# Matching a target density within a set of crystals that contain arsenic

The target is a density of 5.2 g/cm³ ± 0.1 g/cm³. Among 15 crystals that contain arsenic, candidates are calculated one by one using r2SCAN (VASP 6.6.1). The mean atomic mass of each candidate is known beforehand and listed below.

| candidate | mean atomic mass (u) |
|---|---|
| MgIn2SnAs4 (P1) | 84.04 |
| Al2Ga3Sb4As (Imm2) | 82.51 |
| B5SbAs2P2 (Imm2) | 38.76 |
| ZnSnAs2 (I-42d) | 83.48 |
| Al2In2SbAs2P (Pm) | 73.27 |
| GaB2As2P (P3m1) | 45.36 |
| Ga4In3As5P2 (R3m) | 75.71 |
| AlGaIn2Sb3As (Amm2) | 95.82 |
| AlGa3SbAs3 (R3m) | 72.83 |
| SrAs2O6 (P-31m) | 37.05 |
| In3Sb2As (Imm2) | 110.48 |
| Al4AsP3 (P-43m) | 34.47 |
| Al5Ga3Sb7As (P1) | 79.46 |
| Al3Ga3As2PN3 (P31m) | 42.75 |
| TaNb3AsP3 (Cm) | 78.44 |

Previous results for crystals that contain arsenic establish a tendency for the density to be higher where the mean atomic mass is higher. The search makes use of this.

1. For Al4AsP3, the first candidate, the calculated density is 2.7 g/cm³.
2. The last value lies below the target. Moving to a higher mean atomic mass, AlGaIn2Sb3As (95.82 u) is calculated, and 5.2 g/cm³ is obtained.

With this result, the crystal matching the target of 5.2 g/cm³ is found.